# A wanted change in volume per atom among point defects in crystals that contain nitrogen

The search covers 12 point defects in crystals that contain nitrogen and looks for a change in volume per atom of 2.7 % ± 0.3 %. Each candidate gets its own rev-vdW-DF2 calculation in CP2K. Earlier calculations supply the distances to the site's neighbours listed here for all candidates.

```
candidate  crystal structure                                         defect  mean distance to neighbours (Å)
HfTi2N3                 Immm                                        16.7% P                             2.42
HfN                rock salt                                       12.5% Cd                             2.35
In3P2N                  P3m1                     Si-doped, cell of 24 atoms                             2.59
HfTi3N2                 Amm2                                       8.33% Sn                             2.41
Ta2NbN3                  P-6                                         25% Bi                             2.43
Sc2GaN3                P-3m1                     Zr-doped, cell of 24 atoms                             2.23
Al2PN                    R3m                     Si-doped, cell of 28 atoms                             2.39
TaNb3N4                P-6m2                      W-doped, cell of 32 atoms                             2.19
YSc2AlN4                C2/m  25% Zr, +1% biaxial strain in the (100) plane                             2.28
Lu3Sc2N5                R-3m                                          20% O                             2.38
TaVN2                    P-6                                       11.1% Sb                             2.34
Al2Ga4PN5               P3m1                                           5% O                             2.03
```

Earlier results on point defects in crystals that contain nitrogen guide the selection. Where the distance to the site's neighbours is larger, the change in volume per atom is mostly larger as well.

For Lu3Sc2N5 with 20% O, the first candidate, the calculation gives −0.5 %.

The result stays under the target. The next candidate, Si-doped In3P2N, has a larger distance to the site's neighbours (2.59 Å) and gives 4.1 %.

The result exceeds the target. We move to a smaller distance to the site's neighbours and pick Ta2NbN3 with 25% Bi (2.43 Å), which gives 5.9 %.

For Ta2NbN3 with 25% Bi, the value moves the wrong way. The distance to the site's neighbours alone does not settle the outcome. Since the value is too high, we choose HfTi3N2 with 8.33% Sn, whose distance to the site's neighbours is smaller at 2.41 Å. Its result is 2.8 %.

This crystal is the one the search looks for, and the search ends after four runs.